The biaxial strain in the (0001) plane at which TiMoS4 (P-6m2) attains a density of 4.04 g/cm³, within 0.01 g/cm³, is sought through calculations with rev-vdW-DF2 in VASP 6.6.1. Results are available solely for -1, 0, +1 and +2 %.

Run one, at 0 %, gives 4.11 g/cm³. The result is too high, and because stretching a crystal usually lowers its density, the correction points toward +2 %. The run there gives 3.98 g/cm³. A linear estimate places the target at about +1.1 %. The run at the nearest setting, +1 %, yields 4.04 g/cm³. The target of 4.04 g/cm³ is thus met within the tolerance.

A complete list of the runs, in the order made, follows.

| strain (%) | density (g/cm³) |
|---|---|
| 0 | 4.11 |
| 2 | 3.98 |
| 1 | 4.04 |